We have 13 crystals that contain nickel. We want one whose formation energy is −0.8877 eV/atom, give or take 0.0400 eV/atom. The formation energy comes from PBE calculations in Quantum ESPRESSO, one crystal after another.

Each candidate has a known mean atomic mass, as follows:

```
candidate,structure,mean atomic mass (u)
MnCoNi3Pd3,Pmm2,76.2
FeNi2Pt,P3m1,92.1
Mn2Fe4CoNi,Pmmm,56.4
Ni3PdSiGe,P2_1/m,63.9
Ni9PtRu2,P4/mmm,77.1
LaNi2Si2,I4/mmm,62.5
Ni3Cu,R-3m,59.9
CsNiP3O9,R3,30.6
Co2NiPdSi3Ge,Pm,55.0
MnNiTeSe,P3m1,80.1
GeNi2O4,I-42m,36.3
Ni3PtGe4,P2_1/m,82.7
Ni2Pd2SiGe,P-6,71.8
```

Earlier results for crystals that contain nickel show that a higher mean atomic mass mostly goes with a higher formation energy. This guides the choice.

First candidate: Ni9PtRu2. Result: 0.0687 eV/atom. The result is above the target. Next: a crystal with a lower mean atomic mass, namely Co2NiPdSi3Ge (55.0 u). Result: −0.4226 eV/atom. A straight line through the last two results reaches the target at a mean atomic mass near 34.1 u. The closest candidate still left is GeNi2O4 (36.3 u), which gives −0.9331 eV/atom. Result: no match. By the search rule and the data so far, the mean atomic mass should lie between 36.3 u and 55.0 u. The remaining candidates all fall outside this range. Closest result: GeNi2O4, with −0.9331 eV/atom.